**Finding a target density within crystals of three elements**

One candidate at a time, r2SCAN calculations in VASP 6.6.1 give the density of 10 crystals of three elements until one reaches 5.9 g/cm³, within 0.1 g/cm³.

Candidates with their known mean atomic mass:

```
candidate  structure  mean atomic mass (u)
TlBiS2          R-3m                 119.4
NaInO         P4_222                  51.3
TaSbO5          Cmmm                  54.7
CuBiS2          R-3m                  84.2
Ti2CuS4       spinel                  41.1
Ge5Sn4Pb         R3m                 104.5
KNbS2       P6_3/mmc                  49.0
CsVBr3      P6_3/mmc                  84.7
Zn3Se2S         Imm2                  64.4
ZnHgSe2        P-4m2                 106.0
```

Among crystals of three elements, those with a higher mean atomic mass mostly have a higher density, according to earlier results. The choice follows that.

Starting with ZnHgSe2 gives 6.8 g/cm³. To bring the value down, the next candidate has a lower mean atomic mass: CsVBr3 (84.7 u). It returns 4.3 g/cm³. The last two points suggest, on a straight line, a mean atomic mass of about 98.3 u. With 104.5 u, Ge5Sn4Pb is the closest remaining choice, giving 5.9 g/cm³. That matches 5.9 g/cm³ within the tolerance, so this is the crystal.